# Matching a wanted effective electron mass within crystals that contain zinc

This section describes a search over 13 crystals that contain zinc. The target is an effective electron mass of 0.342 mₑ, with a tolerance of 0.010 mₑ, and each effective electron mass is computed with PBEsol in VASP 6.6.1, one candidate at a time. For each candidate, the minimum direct gap from earlier calculations is listed here.

```
candidate,minimum direct gap (eV)
ZnBeGe2N4 (I-4),2.404
Mg4ZnO5 (I4/mmm),3.606
ZnAgPO4 (I-4),2.260
ZnInPTe (R3m),0.484
Mg3ZnF8 (Pmmm),5.349
MgZnTeSe (Pmm2),1.200
K2Zn6O7 (P4_2/mnm),0.796
SrZn3O4 (R-3m),1.470
ZnAl2Se4 (I-4),2.192
ZnCd5S6 (R3),1.186
BaZnTeSe (R3m),0.957
ZnSnO3 (I4/mcm),0.585
ZnBeO2 (I-42d),2.713
```

Among crystals that contain zinc, a larger minimum direct gap mostly goes with a larger effective electron mass, according to earlier results. This guided which candidate to try next.

We start with ZnCd5S6, which gives 0.126 mₑ. The result is below the target. We therefore pick Mg4ZnO5, whose minimum direct gap is larger at 3.606 eV, and obtain 0.344 mₑ. This is within the tolerance of the target value, so this crystal is the one we wanted and no further candidates need to be checked.